### Thickness of a film with (001) faces as a control on the mean nearest-neighbour distance of Zr2Ti3N5 (C2/m)

The aim is to find the thickness of a film with (001) faces at which Zr2Ti3N5 (C2/m) attains a mean nearest-neighbour distance of 2.104 Å, to within 0.003 Å. Calculations with PET-MAD-S 1.6 in UPET 0.3.1 provide the answer. Only the settings 4.9, 9.8, 14.6 and 19.5 Å enter the calculations, so the answer must come from among them.

At 9.8 Å, the first calculation yields 2.062 Å. We need a second point to find the direction, as the result is too low. At 19.5 Å, the calculation yields 2.104 Å. This is within the tolerance of the target value, so the search ends.